# Tuning PtO2 (single layer) to a chosen maximum zone-centre phonon frequency without LO shift by varying the biaxial strain in its plane

Our aim is a maximum zone-centre phonon frequency without LO shift of 575.3 cm⁻¹ for PtO2 (single layer), within 2.0 cm⁻¹. The setting to vary is the biaxial strain in its plane, and each run is a PBEsol calculation in Quantum ESPRESSO. Runs can be done at -1.6, -0.8, 0, +0.8 and +1.6 %, but not at any setting in between or beyond.

The search begins at 0 %, with a result of 580.3 cm⁻¹. That is too high, and one run does not show which way to go, so a second run is made at −1.6 %. It gives 595.3 cm⁻¹. A linear estimate from the last two runs points to about +0.53 %. We use +0.8 %, the nearest setting we can run, and obtain 571.7 cm⁻¹. No setting hits the target. The target of 575.3 cm⁻¹ lies between the results for 0 % and +0.8 %, which are neighbouring settings, but neither is close enough. The nearest is +0.8 % with 571.7 cm⁻¹. A straight line between the two results reaches the target at about +0.47 %.

The following table gathers the runs above, listed in the sequence in which they were performed.

<table>
<tr><th>strain (%)</th><th>max. phonon at Γ, no LO shift (cm⁻¹)</th></tr>
<tr><td>0</td><td>580.3</td></tr>
<tr><td>−1.6</td><td>595.3</td></tr>
<tr><td>0.8</td><td>571.7</td></tr>
</table>